Dependence of the transverse strain of SrFePt (Imma) on strain along [100] under uniaxial stress

For SrFePt (Imma), the strain along [100] under uniaxial stress is sought at which the transverse strain comes to -0.61 %, with a tolerance of 0.08 %. The runs are PBEsol calculations performed in VASP. Calculations can be carried out only at -2.4, -1.2, +1.2 and +2.4 %.

At -2.4 %, the first calculation yields 0.80 %.

The current value is too high. It is known that a crystal that is stretched in one direction usually shrinks across it. The search therefore moves to -1.2 %, which yields 0.40 %.

The last step went in the right direction but not far enough. The next run, at +1.2 %, further along, gives -0.39 %.

A straight line through the last two runs reaches the target at about +1.9 %. The nearest available setting, +2.4 %, gives -0.78 %.

The search ends without a suitable setting. Although -0.61 % lies between the results for the adjacent settings +1.2 % and +2.4 %, both fall outside the tolerance. The nearer result is that for +2.4 %, -0.78 %, and a straight line between the two reaches the target at about +1.9 %.